# Search for a target maximum zone-centre phonon frequency without LO shift among crystals of two elements

Calculations with SevenNet-0+D3(BJ) in SevenNet are used to identify, among 15 crystals of two elements, a crystal with a maximum zone-centre phonon frequency without LO shift of 753 cm⁻¹, within 50 cm⁻¹. Candidates are taken one at a time. The table below lists the mean nearest-neighbour distance of each candidate as obtained in earlier calculations.

<table>
<tr><th>candidate</th><th>mean nearest-neighbour distance (Å)</th></tr>
<tr><td>H4C5 (P2_1/c)</td><td>1.126</td></tr>
<tr><td>ZrO2 (I4_1/amd)</td><td>2.090</td></tr>
<tr><td>InSe (P-6m2)</td><td>2.663</td></tr>
<tr><td>InTe (P-6m2)</td><td>2.826</td></tr>
<tr><td>Al2O3 (R-3c)</td><td>1.863</td></tr>
<tr><td>InTe (P6_3/mmc)</td><td>2.827</td></tr>
<tr><td>Sb2Se3 (Pnma)</td><td>2.713</td></tr>
<tr><td>C5Br4 (P2_1/c)</td><td>1.617</td></tr>
<tr><td>GaP (wurtzite)</td><td>2.354</td></tr>
<tr><td>GeO2 (I4_1/amd)</td><td>1.891</td></tr>
<tr><td>SiO2 (P6_322)</td><td>1.617</td></tr>
<tr><td>Au2S (Pn-3m)</td><td>2.280</td></tr>
<tr><td>InSe (P6_3/mmc)</td><td>2.664</td></tr>
<tr><td>ZnTe (P6_422)</td><td>2.674</td></tr>
<tr><td>TiO2 (I4_1/amd)</td><td>1.941</td></tr>
</table>

The choice was guided by a trend found in earlier results for crystals of two elements: where the mean nearest-neighbour distance is larger, the maximum zone-centre phonon frequency without LO shift is mostly lower.

The first calculation, for H4C5, yields a maximum zone-centre phonon frequency without LO shift of 3088 cm⁻¹. The value exceeds the target. The next candidate therefore has a larger mean nearest-neighbour distance: Sb2Se3, at 2.713 Å, which gives 193 cm⁻¹. A linear estimate based on the two most recent results suggests a mean nearest-neighbour distance near 2.406 Å. Calculated next is GaP, the nearest remaining at 2.354 Å, giving 328 cm⁻¹. The value falls short of the target. The next candidate therefore has a smaller mean nearest-neighbour distance: ZrO2, at 2.090 Å, which gives 598 cm⁻¹. By a straight line through the last two points, the target corresponds to a mean nearest-neighbour distance of about 1.938 Å. TiO2, with 1.941 Å, is the closest of the remaining crystals and gives 563 cm⁻¹. For TiO2, the value departs from the target against the expected trend. This shows that other factors besides the mean nearest-neighbour distance play a part. The search continues. Since the result is too low, Al2O3 is chosen next for its smaller mean nearest-neighbour distance of 1.863 Å. Its calculated value is 737 cm⁻¹. Its value lies within the tolerance, and it is thus the crystal sought.